### Finding the strain along [0001] under uniaxial stress that gives K4TaSbO6 (P3) a chosen band gap

Using LDA in GPAW, we look for the strain along [0001] under uniaxial stress that brings the band gap of K4TaSbO6 (P3) to 2.935 eV, within 0.010 eV. Note the two steps: the structures were relaxed with PBE, and the properties were calculated afterwards with a different method. The set of allowed settings is limited to -4.5, -3, -1.5 and 0 %.

The search begins with a run at −3 %, which gives 2.995 eV.

This is too high, and a single run does not show which way to go. So a second run is made at 0 %. It gives 2.841 eV.

A linear estimate from the last two runs puts the target near −1.8 %. The nearest setting we can use is −1.5 %. It gives 2.931 eV.

This meets the tolerance, and the search finishes.